The question addressed here is which biaxial strain in the (0001) plane gives MnNiAs2 (P-3m1) a maximum atomic spin moment of 2.476 μB, with a tolerance of 0.010 μB. The answer is obtained from PBE calculations in VASP. Runs can be carried out at -3.6, -2.4, -1.2 and 0 % only.

At 0 %, the starting point, the calculation returns 2.558 μB. At the extreme setting used first, the computed value is too high. The remaining settings lie on a single side, and −2.4 % is taken next. It gives 2.418 μB.

A straight line through the last two runs reaches the target at about −1.4 %. The nearest available setting is −1.2 %, which gives 2.483 μB. The result matches the target within the tolerance, and the workflow stops after three runs.